### Determination of the share of Mo replaced by Fe giving a set density of states near the Fermi level for Mo (bcc)

Question: at which share of Mo replaced by Fe does the density of states near the Fermi level of Mo (bcc) reach 0.70 states/eV per atom, within 0.01 states/eV per atom? Answered by calculations with PBE in GPAW. The admissible settings are 0, 3.12, 6.25 and 12.5 %, and no others.

First run, at 0 %: 0.67 states/eV per atom. Since the first run already sat at an end of the range and came out too low, every remaining candidate lies on one side of it. Next: 3.12 %. Result: 0.68 states/eV per atom. The step helped but fell short. Going further, to 6.25 %, gives 0.71 states/eV per atom. This is close enough to the target, and the search ends here after three runs.